### Screening crystals of space group P3m1 that contain molybdenum by volume per atom

Search among 13 crystals of space group P3m1 that contain molybdenum for a volume per atom of 15.588 Å³ within 0.200 Å³, calculating one candidate at a time with PBE in VASP.

Candidates and their known mean atomic mass:

```
candidate    mean atomic mass (u)
HfNb3Mo2C3                   76.1
Zr3WMo2N6                    61.1
Ni2Pt2MoSi4                  79.5
Ni2RuMo3Si3                  65.6
TaVMoP3                      70.1
Pd2RuMo3Si3                  76.2
HfMo2SiC2                    70.4
TaMoN                        97.0
Cr3Mo3CN5                    43.8
Pt2RuMo3Si3                  95.9
ReMo                        141.1
HfMoN2                       75.6
Co2RuMo3Si3                  65.7
```

The choice is guided by earlier results for crystals of space group P3m1 that contain molybdenum: where the mean atomic mass is higher, the volume per atom is mostly larger.

Co2RuMo3Si3 first: 15.067 Å³.

That is too low, so the next candidate has a higher mean atomic mass: HfMo2SiC2, with 70.4 u. It gives 13.076 Å³.

Contrary to the guide, HfMo2SiC2 is further off. Mean atomic mass alone does not set the result. Continuing. Since the value falls short, the search moves to TaMoN, whose mean atomic mass of 97.0 u is higher. It gives 13.025 Å³.

The result for TaMoN goes the wrong way. Mean atomic mass does not decide everything. Search goes on. With the result too low, ReMo came next because of its higher mean atomic mass (141.1 u). It gave 15.516 Å³.

This is the crystal sought, found after four runs.